For 10 crystals of three elements, r2SCAN calculations in the unnamed plane-wave code determine the density one crystal at a time until one matches 5.11 g/cm³ within 0.30 g/cm³. The mean atomic mass is available in advance for every candidate and appears in the table below.

```
candidate,structure,mean atomic mass (u)
TiTaSi2,Pmmm,71
In3SbAs2,Pm,103
Y2BiO2,I4/mmm,84
MgAl2Cu,Cmcm,35
W2SiB,P-6m2,102
ZrHfC2,I4_1/amd,73
Ta2VN3,R32,76
TiNbN,P3m1,52
GeSnO4,I4_1/a,43
FeCo2Pb,Heusler,95
```

Among crystals of three elements, a higher mean atomic mass mostly goes with a higher density, according to earlier results. The search uses this to pick candidates.

1. The first candidate is Ta2VN3, with a density of 12.48 g/cm³.
2. Too high, so we choose GeSnO4, whose mean atomic mass is lower at 43 u. Its result is 6.83 g/cm³.
3. The result exceeds the target. We pick MgAl2Cu, with a lower mean atomic mass of 35 u, and obtain 3.63 g/cm³.

The results so far and the search rule suggest that the wanted crystal should have a mean atomic mass between 35 u and 43 u. No untried candidate falls in this range, so the search stops here. Across three runs, the closest value is 3.63 g/cm³, for MgAl2Cu.